This memo tracks a search: for InP (zinc blende), what share of In replaced by Ga brings the Poisson's ratio to 0.293 within 0.002? Each run uses PBEsol in VASP. The choice is restricted to the settings we can actually run, which are 0, 25, 50, 75 and 100 %.

At 50 %, the first result is 0.270.
Since the result is too low and a single run gives no direction, we add a run at 25 %, which gives 0.281.
The last step went the right way but not far enough, so we go further, to 0 %. It gives 0.292.
That is inside the tolerance, so the search stops here after three runs.

For reference, here are all the runs described above, in the order they were made:

```json
[
  {"share replaced (%)": 50, "Poisson's ratio": 0.270},
  {"share replaced (%)": 25, "Poisson's ratio": 0.281},
  {"share replaced (%)": 0, "Poisson's ratio": 0.292}
]
```